### Screening of crystals that contain lutetium for a target density

The question is which of 11 crystals that contain lutetium has a density of 11.54 g/cm³, within 0.20 g/cm³. The density is calculated for one candidate at a time with PBEsol in VASP 6.6.1.

The following table lists the candidates together with the mean atomic mass of each, already known.

```
candidate,mean atomic mass (u)
Lu2MgH6 (P-3m1),42
LuCd (CsCl type),144
LuPd (CsCl type),141
LuN (rock salt),94
NaLu (P4/mmm),99
LuAg3P2 (Imm2),93
LuH2 (fluorite),59
LuInNi4 (F-43m),87
LuAg3 (Fm-3m),125
LuIO (P4/nmm),106
LuAsF6 (R-3),45
```

Earlier results for crystals that contain lutetium show that those with a higher mean atomic mass mostly have a higher density. This guides the choice of the next candidate.

The search begins with LuPd. Its density is 11.94 g/cm³.

The value lies above the target. Choosing a lower mean atomic mass, the next candidate is LuIO at 106 u, giving 7.79 g/cm³.

The value lies below the target. Choosing a higher mean atomic mass, the next candidate is LuAg3 at 125 u, giving 10.97 g/cm³.

The search ends without a match. Judging by the results so far and by the rule that guided the search, the wanted crystal should have a mean atomic mass between 125 u and 141 u, yet none of the untried candidates falls in that interval. The closest result was that of LuPd, at 11.94 g/cm³.